Among 13 crystals that contain yttrium, the aim is to find a crystal with a longitudinal speed of sound of 3.662 km/s, within 0.100 km/s. The calculations use PBEsol in Quantum ESPRESSO 7.5 and treat one candidate at a time.

Each candidate's mean atomic mass is known beforehand and is shown in the following table.

```
candidate             mean atomic mass (u)
YAg (CsCl type)                       98.4
Y3AgIr2 (P-3m1)                      126.5
Y3GaO6 (R3)                           43.2
YGaN2 (R-3m)                          46.7
YNiSb (half-Heusler)                  89.8
YTl (CsCl type)                      146.6
YPtSb (half-Heusler)                 135.2
YIn3 (Cu3Au type)                    108.3
Y2AlN3 (P-3m1)                        41.1
Y3GaN4 (R-3m)                         49.1
YVSe4 (I4_1/amd)                      76.0
YRh3B (Pm-3m)                         81.7
YGa2 (P6/mmm)                         76.1
```

Since earlier results for crystals that contain yttrium show that those with a higher mean atomic mass mostly have a lower longitudinal speed of sound, the mean atomic mass of each candidate offered a guide to where its longitudinal speed of sound would lie.

For the first candidate, YGa2, the calculated longitudinal speed of sound is 5.062 km/s.

This is above the target, and YIn3 is chosen next for its higher mean atomic mass of 108.3 u. It yields 3.697 km/s.

This is the crystal sought, since its result meets the target of 3.662 km/s.